For MgZn3O4 (Pm), the density is to be brought to 5.027 g/cm³, within 0.006 g/cm³, by choice of biaxial strain in the (010) plane. Each run is a calculation with r2SCAN in VASP. Runs can be carried out at -0.75, 0, +0.75 and +1.5 % and at no other setting.

Starting at +0.75 % gives 4.945 g/cm³. The value so far is too low. Since stretching a crystal usually lowers its density, the next run uses -0.75 %. It gives 5.026 g/cm³. The tolerance is met, so no further run is needed.